### Matching a required volume per atom of Al2GaInO6 (R3) through the biaxial strain in the (0001) plane

I wanted to know at which biaxial strain in the (0001) plane the volume per atom of Al2GaInO6 (R3) would come to 9.965 Å³, within 0.020 Å³. This was worked out with PBE calculations in VASP. Runs were possible only at the settings -0.8, 0, +0.8 and +1.6 %, so the calculations were limited to these values.

I started at 0 %, which gave 10.009 Å³.

At this point the value was too high. From physics, stretching a crystal usually gives it more volume. Following this, -0.8 % was run next and gave 9.900 Å³. The search ended without a suitable setting. The target of 9.965 Å³ lay between the results for -0.8 % and 0 %, which are neighbouring settings, but neither result was within the tolerance. The closer one was 0 %, with 10.009 Å³, and a straight line between the two results reached the target at about -0.32 %.